We're looking among 8 films that contain gallium for one with an electron affinity of 4.9 eV, give or take 0.1 eV. Each candidate is calculated with PBEsol+D3 in SIESTA 5.4.2, one after the other. One thing to keep in mind: the structures were relaxed beforehand with a different method, PBE.

Earlier calculations give us the band gap for each candidate. They are collected here:

<table>
<tr><th>candidate</th><th>crystal structure</th><th>film</th><th>band gap (eV)</th></tr>
<tr><td>AlGa5N6(10-10)</td><td>P31m</td><td>14.4 Å</td><td>1.988</td></tr>
<tr><td>Ga2InP3(110)</td><td>Cmc2_1</td><td>3.9 Å</td><td>2.129</td></tr>
<tr><td>CsGaS2(001)</td><td>C2/c</td><td>13.8 Å</td><td>2.746</td></tr>
<tr><td>GaAlSb2(11-20)</td><td>R3m</td><td>8.8 Å</td><td>0.744</td></tr>
<tr><td>AlGa2SbAs2(010)</td><td>Cm</td><td>4.2 Å</td><td>1.545</td></tr>
<tr><td>AlGa4Sb5(11-20)</td><td>R3m</td><td>4.4 Å</td><td>1.110</td></tr>
<tr><td>AlGaO3(11-20)</td><td>R3c</td><td>4.9 Å</td><td>1.877</td></tr>
<tr><td>AlGa2AsP2(11-20)</td><td>P3m1</td><td>5.9 Å</td><td>0.439</td></tr>
</table>

Among films that contain gallium, a larger band gap has mostly gone with a smaller electron affinity in earlier results, so we can use the band gap as a guide.

Let's begin with AlGa4Sb5(11-20). Its electron affinity is 3.7 eV.

The value is below the target, so we move to AlGa2AsP2(11-20), with its smaller band gap of 0.439 eV. It gives 4.9 eV.

So this crystal is the match, and the search ends after two runs.